# Searching among crystals that contain magnesium for a given band gap

The search concerns 12 crystals that contain magnesium, and the goal is a band gap of 1.616 eV, within 0.100 eV. With r2SCAN in Quantum ESPRESSO 7.5, the candidates are calculated one at a time. Before these calculations, all structures were relaxed with PBEsol.

For every candidate the mean atomic mass is known in advance. The values are given below.

| candidate | structure | mean atomic mass (u) |
|---|---|---|
| Mg3ZnO4 | Cmmm | 25.3 |
| RbMgH3 | cubic perovskite | 22.6 |
| Mg2Ag2CS | P4mm | 51.4 |
| MgZnO2 | Cm | 30.4 |
| Mg2RuH6 | Fm-3m | 17.3 |
| Mg2ZnCdO4 | Amm2 | 36.3 |
| La2MgTiO6 | P4/mmm | 44.6 |
| MgZn2CdO4 | Amm2 | 41.4 |
| MgS2 | R-3m | 29.5 |
| MgS | P6_3mc | 28.2 |
| K2MgC2O6 | R-3m | 20.2 |
| MgS | rock salt | 28.2 |

Within crystals that contain magnesium, earlier results show the band gap mostly falling as the mean atomic mass rises, so that a higher mean atomic mass points to a smaller band gap. This guides the selection.

1. Calculated first, RbMgH3 has a band gap of 3.017 eV.
2. Since the value exceeds the target, the search moves to MgZnO2, whose mean atomic mass of 30.4 u is higher. Its result is 2.495 eV.
3. Drawing a straight line through the last two points, one expects the target at a mean atomic mass of roughly 43.5 u. The nearest remaining crystal is La2MgTiO6, with 44.6 u, which yields 2.360 eV.
4. With the last value too high, Mg2Ag2CS is taken next, as its mean atomic mass (51.4 u) is higher. The calculation yields 0.675 eV.

In this case the search yields no crystal that meets the requirement. According to the calculations and the rule that directed the choice of candidates, the mean atomic mass sought lies between 44.6 u and 51.4 u. None of the untried crystals has a value there. The closest of the results, 2.360 eV, was obtained for La2MgTiO6 in the course of four runs.